Using the unnamed code and PBEsol, a series of runs was performed on AuSn (NiAs type) to locate the share of Sn replaced by Si at which its lattice parameter a equals 4.321 Å within 0.005 Å. Only the following settings can be computed: 0, 4.17, 6.25 and 12.5 %.

A first calculation at 0 % gives a value of 4.336 Å. With the first run at the outermost setting and its value too high, only settings on the opposite side are left to consider. The next run, at 6.25 %, gives 4.309 Å. The last two runs, joined by a straight line, point to approximately 3.5 %. At 4.17 %, the closest available setting, the value is 4.310 Å. Neither 0 % nor 4.17 %, the two neighbouring settings whose results enclose 4.321 Å, comes within the tolerance. The nearer result belongs to 4.17 % and amounts to 4.310 Å. A linear estimate between the two points gives about 2.4 % for the target.